Searching among crystals of two elements for a given minimum direct gap

The question is which of 11 crystals of two elements reaches a minimum direct gap of 1.0 eV, within 0.2 eV. We answer it by calculating one candidate after the other with r2SCAN in VASP. The crystal structures used here had been relaxed beforehand with PBE.

For every candidate the mean atomic mass is known beforehand, and we list it below.

| candidate | structure | mean atomic mass (u) |
|---|---|---|
| PtS | P4_2/mmc | 113.57 |
| Sr2Si | Pnma | 67.78 |
| SiO2 | Fd-3m | 20.03 |
| Al2O3 | R-3c | 20.39 |
| TiO2 | C2/m | 26.62 |
| Al2S3 | R-3c | 30.03 |
| SiC4 | R3m | 15.23 |
| MnSe | NiAs type | 66.95 |
| Cu2Te | antifluorite | 84.90 |
| SnO2 | P6_222 | 50.24 |
| WO3 | P1 | 57.96 |

To choose the next candidate, we use a trend seen in earlier results for crystals of two elements: where the mean atomic mass is higher, the minimum direct gap is mostly smaller. The search opens with SnO2. Its minimum direct gap is 2.4 eV. Too high, then, and so the next candidate should have a higher mean atomic mass. We take Sr2Si (67.78 u) and find 0.6 eV. The last two results, joined by a straight line, reach the target at a mean atomic mass of roughly 63.88 u. MnSe, with 66.95 u, is the nearest candidate left, and its result is 1.5 eV. The search stops here without finding the crystal. The rule we followed, together with what we have computed, points to a mean atomic mass between 66.95 u and 67.78 u, but no candidate left to try has a value there. Of the crystals examined, Sr2Si came nearest, with 0.6 eV.